### Screening crystals of space group P6_222 for a target mean nearest-neighbour distance

Candidates: 13 crystals of space group P6_222. Target mean nearest-neighbour distance 1.3960 Å ± 0.0300 Å. One calculation per candidate, PET-OMAD-S, UPET. Known mean atomic mass for all candidates:

| candidate | mean atomic mass (u) |
|---|---|
| HfSn2 | 138.64 |
| NbSi2 | 49.69 |
| ZnSe | 72.18 |
| CrSi2 | 36.06 |
| VSi2 | 35.70 |
| MoPb2 | 170.12 |
| MoC2 | 39.99 |
| NbGe2 | 79.39 |
| TiSi2 | 34.68 |
| CO2 | 14.67 |
| TaAs2 | 110.26 |
| WPb2 | 199.41 |
| WSi2 | 80.00 |

For crystals of space group P6_222, earlier results give a trend: where the mean atomic mass is higher, the mean nearest-neighbour distance is mostly larger. The choice of candidates follows this. First candidate: ZnSe. Mean nearest-neighbour distance: 2.4759 Å. Too high, so the search moves to a lower mean atomic mass. CO2, with 14.67 u, gives 1.3867 Å. Accepted as the crystal looked for. Total: two runs.